## Selection of a crystal by effective electron mass from crystals of space group R-3m

Target: an effective electron mass of 2.29 mₑ, within 0.04 mₑ, among 9 crystals of space group R-3m. Each candidate is calculated in turn with PW91 in SIESTA.

The band gap of each candidate is known from earlier calculations:

```
candidate    band gap (eV)
La4Hf3TiO14           3.26
Mg6ZnS7               1.93
Y2Al3In3N8            1.40
Mg6ZnSe7              1.19
La4HfTi3O14           2.96
Y2Al5InN8             0.87
Mg2Ga3InO8            2.38
NaBiSe2               1.10
LiBiTe2               1.08
```

In crystals of space group R-3m, earlier results link a larger band gap mostly to a larger effective electron mass. This trend guides which candidate comes next.

First, Mg2Ga3InO8 is calculated: 0.26 mₑ. Too low, so we move to a larger band gap: La4Hf3TiO14, with 3.26 eV, gives 2.27 mₑ. This lies within tolerance, so this crystal is the one sought.